For TaWSi4 (C2/m), we look for the strain along [100] under uniaxial stress that gives a uniaxial stress of 4.23 GPa within 0.90 GPa. Each run is a calculation with SevenNet-l3i5 in SevenNet. Each run must use one of the following settings: -3, -1.5, +1.5 and +3 %.

Starting at -1.5 %, the value comes out as -4.56 GPa. It is known that more stretching needs more tensile stress. With the present value too low, the search therefore continues with +3 %, and the result is 7.46 GPa.

From the last two runs, a linear estimate gives about +1.8 %. The next run is made at +1.5 %, the setting closest to it, with the result 3.99 GPa. The result falls within the tolerance, and the search stops after three runs.